# Finding the biaxial strain in the (001) plane at which AlCdAgTe3 (Cm) reaches a wanted volume per atom

Here I determine the biaxial strain in the (001) plane at which AlCdAgTe3 (Cm) reaches a volume per atom of 32.39 Å³, within 0.03 Å³, by calculation with PET-MAD-S 1.6 in UPET. I can only carry out calculations at -0.8, 0, +0.8 and +1.6 % and at no other setting.

The first run, at 0 %, gives 32.18 Å³. The result is too low. I know that stretching a crystal usually gives it more volume, so the next setting is +1.6 %. It gives 32.61 Å³.

I draw a straight line through the last two results. It meets the target near +0.78 %, so I run at +0.8 %, the closest setting, and get 32.40 Å³. I am now within the tolerance of the target and stop after three runs.